Goal: find the strain along [11-20] under uniaxial stress that gives MoP (WC type) a mean nearest-neighbour distance of 2.429 Å, to within 0.001 Å. Method: PBEsol in the unnamed code. Only -3, -2, -1 and 0 % can be used as settings.

The search begins at -1 %, where the value is 2.433 Å. The current result is too high. We know that stretching a crystal usually moves its atoms apart. So we move to -2 %. The result there is 2.429 Å. Close enough. The search stops after two runs.